This search covers 13 films that contain molybdenum and looks for a density of states near the Fermi level of 0.280 states/eV per atom within 0.030 states/eV per atom, using PBEsol as implemented in GPAW 26.7.0 for one candidate after another. From earlier calculations we already know the mean nearest-neighbour distance of every candidate. Here they are:

\begin{tabular}{lrrr}
\hline
candidate & crystal structure & film & mean nearest-neighbour distance (Å) \\
\hline
TaWMoSi6(100) & Fmm2 & 4.6 Å & 2.53 \\
MoP(11-20) & WC type & 6.4 Å & 2.39 \\
TiMoSi2Ge2(100) & C2 & 6.3 Å & 2.54 \\
Nb2Mo3(001) & – & 8 Å, Nb at the surface & 2.69 \\
TiMoSi2(010) & P-6m2 & 7.3 Å & 2.51 \\
MoP4(001) & C2/c & 5.4 Å & 2.21 \\
Ti2AlMo(110) & Heusler & 8.9 Å & 2.65 \\
NbMoB4(11-20) & P6/mmm & 6.2 Å & 1.94 \\
MoAs2(100) & C2/m & 7.9 Å & 2.55 \\
In2WMoAs2(010) & C2/m & 8.3 Å & 2.61 \\
WMoSi3Ge(110) & P4mm & 6.8 Å & 2.54 \\
AlRu2Mo(110) & Heusler & 4.3 Å & 2.47 \\
Ag2Mo9(111) & – & 10 Å, Ag at the surface & 2.63 \\
\hline
\end{tabular}

Among films that contain molybdenum, a larger mean nearest-neighbour distance mostly goes with a higher density of states near the Fermi level, according to earlier results. This tells us where to look first.

For Nb2Mo3(001), the first candidate, the density of states near the Fermi level is 1.109 states/eV per atom.

That is too high, so next we take a crystal with a smaller mean nearest-neighbour distance: NbMoB4(11-20), whose mean nearest-neighbour distance is 1.94 Å. It gives 0.261 states/eV per atom.

That meets the target of 0.280 states/eV per atom within the tolerance, and the search stops here.